This search targets a strain normal to the plane of 2.0 % (within 0.2 %) for ZnCdSnO4 (Pmma), varying the biaxial strain in the (001) plane. All runs use SevenNet-0 in SevenNet. Runs can be performed at -1.6, -0.8, +0.8 and +1.6 %, but not at any intermediate setting.

A first run at +0.8 % gives -1.0 %.

The result so far is too low. Since a crystal that is stretched in a plane usually gets thinner across it, we move to -0.8 %, which gives 1.0 %.

Drawing a straight line through the latest two points puts the target near -1.60 %. At -1.6 %, the closest setting, the result is 2.0 %.

This is within the tolerance, so the search ends here after three runs.